Maximum gap near the Fermi level among gallium-doped crystals

The task is to find a crystal with a maximum gap near the Fermi level of 4.8 eV, within 0.2 eV, among 10 gallium-doped crystals. The maximum gap near the Fermi level of each candidate is computed separately with r2SCAN in VASP.

From earlier calculations, the candidates have the following change in volume per atom:

```
candidate,crystal structure,defect,change in volume (%)
Mg2TiGeO6,R3,"Ga-doped, cell of 40 atoms",0.7
Si4Ge5Sn,Cm,"Ga-doped, cell of 30 atoms",0.4
Pb5Se4S,R-3m,"Ga-doped, cell of 30 atoms",-2.0
Si7Sn,I-42m,"Ga-doped, cell of 32 atoms",-1.4
AlIn3N4,Pm,"Ga-doped, cell of 32 atoms",0.6
SiN2,Pa-3,"Ga-doped, cell of 24 atoms",2.9
BN,zinc blende,"Ga-doped, cell of 54 atoms",3.2
Cd3HgS4,P-43m,"Ga-doped, cell of 32 atoms",-0.6
ZrC,P6_3mc,"Ga-doped, cell of 36 atoms",-1.1
InAgSe2,I-42d,"Ga-doped, cell of 40 atoms",-1.2
```

Among gallium-doped crystals, a larger change in volume per atom mostly goes with a larger maximum gap near the Fermi level, according to earlier results. The search uses this rule.

For Ga-doped Cd3HgS4, the first candidate, the calculation gives 1.1 eV.

This is too low, so a crystal with a larger change in volume per atom is tried next: Ga-doped BN, whose change in volume per atom is 3.2 %. It gives 4.8 eV.

This is the required crystal. The search took two runs.